Selecting from crystals of two elements a crystal of given shear modulus

Which of 9 crystals of two elements attains a shear modulus of 232 GPa, within a tolerance of 4 GPa? Candidates are calculated in turn, at the MACE-MPA-0 level in MACE. Previous calculations provide the mean nearest-neighbour distance for all of the candidates. These values are given below.

```json
[
  {"candidate": "SiGe9", "structure": "R3m", "mean nearest-neighbour distance (Å)": 2.4541},
  {"candidate": "Ni3Pt5", "structure": "Cmm2", "mean nearest-neighbour distance (Å)": 2.6299},
  {"candidate": "WN", "structure": "NiAs type", "mean nearest-neighbour distance (Å)": 2.1766},
  {"candidate": "LaN", "structure": "rock salt", "mean nearest-neighbour distance (Å)": 2.6505},
  {"candidate": "VPt3", "structure": "Cu3Au type", "mean nearest-neighbour distance (Å)": 2.7748},
  {"candidate": "ThRu2", "structure": "cubic Laves", "mean nearest-neighbour distance (Å)": 2.8730},
  {"candidate": "Si3Sn5", "structure": "P-43m", "mean nearest-neighbour distance (Å)": 2.6460},
  {"candidate": "Li3Zn", "structure": "Fm-3m", "mean nearest-neighbour distance (Å)": 2.7873},
  {"candidate": "LaTe", "structure": "rock salt", "mean nearest-neighbour distance (Å)": 3.2426}
]
```

The choice is guided by earlier results for crystals of two elements, in which the shear modulus is mostly lower where the mean nearest-neighbour distance is larger.

First in line is ThRu2, with a calculated shear modulus of 13 GPa. Being too low, the result points towards a smaller mean nearest-neighbour distance. The choice falls on WN (2.1766 Å), which gives 233 GPa. As the value lies within the tolerance of the target, this crystal is the one sought, found after two runs.